**A wanted longitudinal speed of sound among crystals of space group Cmcm that contain oxygen**

Target: a longitudinal speed of sound of 4.161 km/s, tolerance 0.100 km/s, among 11 crystals of space group Cmcm that contain oxygen. The calculations use rigid-ion Morse in LAMMPS 22 Jul 2025 and treat one candidate at a time.

Earlier calculations supply the mean nearest-neighbour distances listed here for all candidates.

| candidate | mean nearest-neighbour distance (Å) |
|---|---|
| Sc2SnO5 | 2.03 |
| Li4SnO4 | 1.96 |
| Ba2SrO3 | 2.66 |
| MgGe2O5 | 1.82 |
| BaCaZr2O6 | 2.20 |
| Li4SiO4 | 1.78 |
| MgZr2O5 | 2.04 |
| BaSrZrO4 | 2.23 |
| Al2SnO5 | 1.84 |
| BaSr2O3 | 2.60 |
| ZnGe2O5 | 1.82 |

The choice follows a trend seen in earlier results for crystals of space group Cmcm that contain oxygen. Those with a larger mean nearest-neighbour distance mostly have a lower longitudinal speed of sound.

For BaSr2O3, the first candidate, the calculation gives 4.482 km/s.

The result exceeds the target. We move to a larger mean nearest-neighbour distance and pick Ba2SrO3 (2.66 Å), which gives 4.129 km/s.

The value falls within the tolerance, which makes this the crystal the search looks for.